Volume per atom of Ta3WN4 (Imm2) as a function of biaxial strain in the (010) plane

The target is a volume per atom of 10.978 Å³ for Ta3WN4 (Imm2), within 0.030 Å³. The setting to vary is the biaxial strain in the (010) plane. Each run uses r2SCAN in VASP 6.6.1. Runs are possible only at -2, -1, 0, +1 and +2 %.

The calculation at 0 % comes first. It gives 10.663 Å³. The result is too low. Recall that stretching a crystal usually gives it more volume. We therefore try +1 % and get 10.826 Å³. A straight line through the last two runs reaches the target at about +1.9 %. The nearest available setting is +2 %. It gives 10.993 Å³. That is close enough. The search took three runs.